The aim is to find the strain along [001] under uniaxial stress at which MnAu4O4 (I-42m) has a density of 10.786 g/cm³, to within 0.005 g/cm³. Calculations use MACE-MPA-0 in MACE. Calculations can be done at -1.5, -0.75, 0, +0.75 and +1.5 % only, which sets the resolution of the answer.

Starting from +0.75 %, the calculation returns 10.751 g/cm³. The value so far is too low. Since stretching a crystal usually lowers its density, the next run moves to 0 %. It gives 10.777 g/cm³. Since the last step fell short, we go on to −1.5 %, which returns 10.827 g/cm³. The target lies between the results at −1.5 % and 0 %, so we run at −0.75 %, which lies between them. It gives 10.800 g/cm³. The search ends without a match. Settings −0.75 % and 0 % are neighbours, and their results enclose 10.786 g/cm³, yet both fall outside the tolerance. Closest is 0 % at 10.777 g/cm³. Linear interpolation puts the target near −0.29 %.